Target: a maximum zone-centre phonon frequency without LO shift of 867 cm⁻¹ for GeSiC2 (P-6m2), within 4 cm⁻¹. Parameter: biaxial strain in the (0001) plane. Method: PBE+D3(BJ) in VASP. Only the settings -0.75, 0, +0.75 and +1.5 % can be run.

The first run, at 0 %, gives 921 cm⁻¹. Too high. With a single point the direction is undetermined, so +0.75 % is tried next and gives 893 cm⁻¹.

A straight line through the last two points meets the target at about +1.45 %, so the next run is at +1.5 %, the nearest available setting. It gives 866 cm⁻¹. The result is within the tolerance, so no further runs are needed. Total: three runs.